# Selecting from crystals that contain aluminium by maximum instantaneous d-shell moment

Using w2dynamics with PBEsol+DMFT, we go through 12 crystals that contain aluminium, one at a time, to find a maximum instantaneous d-shell moment of 1.43 μB within 0.06 μB. The geometries used here come from an earlier relaxation with r2SCAN. The calculations assume a paramagnet at 600 K.

For each candidate, the maximum lasting d-shell moment is known from earlier calculations and appears below.

| candidate | structure | max. lasting moment of a d shell (μB) |
|---|---|---|
| Nb4AlSiN2 | P-6m2 | 0.09 |
| Al3Ni | Pmmm | 0.05 |
| AlFeCo2 | Heusler | 2.55 |
| Ti4AlSiN2 | P-6m2 | 0.08 |
| NbAl | P4/mmm | 0.09 |
| Ti3AlC | Pm-3m | 0.12 |
| TiAl | Pmma | 0.29 |
| Al2CuRu | P4/mmm | 0.05 |
| AlIn2Fe3Co6 | Immm | 2.64 |
| AlGaRu2 | Heusler | 0.15 |
| AlCo2SiGe | P3m1 | 0.07 |
| HfAlCo2 | P4/mmm | 0.30 |

For crystals that contain aluminium, earlier results suggest a simple guide: a larger maximum lasting d-shell moment usually comes with a larger maximum instantaneous d-shell moment.

The first candidate is AlFeCo2, with a maximum instantaneous d-shell moment of 2.76 μB. That is too high, so the next candidate should have a smaller maximum lasting d-shell moment: TiAl, with 0.29 μB. It gives 1.68 μB. With the result above the target, the next choice is Al3Ni, which has a smaller maximum lasting d-shell moment of 0.05 μB. Its result is 0.98 μB. Linear estimate from the last two results: a maximum lasting d-shell moment of about 0.20 μB. The nearest remaining candidate is AlGaRu2, with 0.15 μB, and it gives 1.44 μB. With this result within the tolerance, we have found our crystal after four runs in total.